Our question is simple to state: what strain along [010] under uniaxial stress brings the volume per atom of CuAgS (Pnma) to 18.596 Å³, to within 0.004 Å³? Calculations with PBE in VASP 6.6.1 will tell us. Runs are available at 0, +0.5, +1 and +1.5 % and at no other settings.

A first calculation at 0 % yields 18.574 Å³. Our current value is too low. Because stretching a crystal usually gives it more volume, the next run uses +1 %, and the result is 18.626 Å³. Drawing a straight line through the last two results, we expect the target near +0.42 %. We run at +0.5 %, the closest setting we can use, and get 18.595 Å³. This is within the tolerance of the target, so the search ends here after three runs.